Tuning the band gap of WSeS (R3m) by pressure

We search for the pressure at which the band gap of WSeS (R3m) reaches 0.773 eV within 0.008 eV, computing each run with PBE+D3(BJ) in VASP. We restrict the calculations to the settings 0, 1, 2 and 3 GPa, since the setup admits no others.

Starting at 0 GPa, we find 0.839 eV. The value from the first run is too high. That run used an extreme setting, so the search moves to the one side left open and tries 2 GPa. The result is 0.723 eV.

A linear estimate from the last two runs places the target near 1.1 GPa. We run at 1 GPa, the closest setting available, and obtain 0.776 eV. This is close enough to the target of 0.773 eV, and the protocol ends after three runs.